To find the biaxial strain in the (001) plane at which the density of In3Sb2As (I-4m2) comes to 5.54 g/cm³, give or take 0.01 g/cm³, I did a series of PET-MAD-S 1.6 runs in UPET. The only settings available for runs are 0, +0.75, +1.5 and +2.25 %.

First run: 0 %, result 5.62 g/cm³.

The result so far is too high. Since stretching a crystal usually lowers its density, I moved to +0.75 %, which gives 5.58 g/cm³.

The linear estimate from the last two points is about +1.50 %. I ran the closest available setting, +1.5 %, and got 5.55 g/cm³.

The target of 5.54 g/cm³ is met within the tolerance, and the search stops.